The question was which biaxial strain in the (001) plane brings the density of Y2VPO8 (I-4m2) to 4.306 g/cm³, give or take 0.010 g/cm³. I answered it with PBEsol runs in VASP. The calculations can only be done at -3, -2, -1 and 0 %, so those are the values to pick from.

The starting point was 0 %, which gave 4.279 g/cm³. The value so far is too low. We know that stretching a crystal usually lowers its density. So I tried -2 % next. It gives 4.403 g/cm³.

The target lies between the results at -2 % and 0 %. So I tried -1 %, which lies between them. It gave 4.341 g/cm³. The search ends without a match. The target of 4.306 g/cm³ lies between the results for -1 % and 0 %, which are neighbouring settings. Both miss the tolerance. 0 % comes closest, with 4.279 g/cm³. A line between the two points gives about -0.4 %.